It is to be determined at which biaxial strain in the (001) plane the mean nearest-neighbour distance of WMo3 (P4/mmm) is 2.7345 Å, with a tolerance of 0.0010 Å. MACE-MPA-0 calculations in MACE 0.3.16 are used for this. Calculations can be carried out only at the following settings: -0.75, 0, +0.75 and +1.5 %.

A first run was made at +0.75 %, giving 2.7425 Å. The value obtained so far is too high. Since stretching a crystal usually moves its atoms apart, the next run is made with -0.75 %, which gives 2.7256 Å.

The linear estimate based on the last two runs is about +0.04 %. Since 0 % is the nearest available setting, it was chosen, giving 2.7339 Å. As the target is reached within the tolerance, the search is stopped. Three runs were made in all.